The biaxial strain in the (0001) plane that brings Mo4Te7S (P3m1) to the wanted density

You want to know what biaxial strain in the (0001) plane brings the density of Mo4Te7S (P3m1) to 7.59 g/cm³, give or take 0.02 g/cm³. I find out with rev-vdW-DF2 in VASP 6.6.1. I can run the calculations at -2.4, -1.2, 0 and +1.2 % and at no other settings.

The first run, at 0 %, gives 7.46 g/cm³. So far the value comes out too low. I choose −2.4 % next because stretching a crystal usually lowers its density, and it gives 7.73 g/cm³.

A straight line through the last two results points to about −1.2 %. I run −1.2 %, the closest setting available, and it gives 7.59 g/cm³. This meets the target 7.59 g/cm³ within the tolerance, so no further runs are needed.